Which of the 11 crystals of four elements reaches a formation energy of -1.3938 eV/atom, within 0.1000 eV/atom? To answer this, r2SCAN+rVV10 calculations in the unnamed plane-wave code are run for one candidate at a time. Listed below is the volume per atom of every candidate, as obtained in earlier calculations.

```
candidate    structure  volume per atom (Å³)
CaZr2PbO6         Cmmm                  13.6
TiSnPb2O6         P4mm                  13.1
PtMoSeS3            Pm                  20.6
GaNi4Sn2Sb      I4/mmm                  16.7
Al2Bi2Te3S3         Pm                  26.9
Mo2TeSeS2          R3m                  20.3
Ba2TaFeO6        Fm-3m                  13.2
Ga4TeSe2S         P3m1                  25.2
ScAl3Ga4O12         P1                  10.3
Mg4CdSe2S3         R3m                  24.4
K3NaTe2O8        P-3m1                  16.8
```

The choice draws on earlier results for crystals of four elements: those with a larger volume per atom mostly show a higher formation energy.

Starting with Al2Bi2Te3S3, the calculation gives -0.5123 eV/atom. The value lies above the target, so the search turns to a smaller volume per atom and takes Mg4CdSe2S3, at 24.4 Å³. This gives -1.4274 eV/atom. That value lies close enough to -1.3938 eV/atom, and this crystal ends the search after two runs.